Matching the lattice parameter a of TiO2 (I4_1/amd) to a target value through the pressure

At which pressure does the lattice parameter a of TiO2 (I4_1/amd) come to 3.7455 Å, within 0.0010 Å? This is determined with PET-OMAD-S in UPET 0.3.1. Calculations are available for 0, 4, 8 and 12 GPa only.

At 0 GPa, the first run yields 3.7662 Å. The result is too high, and pressure usually shortens the lattice parameters. The next setting is therefore 8 GPa, for which 3.7455 Å is obtained. This is within the tolerance, and the search is ended.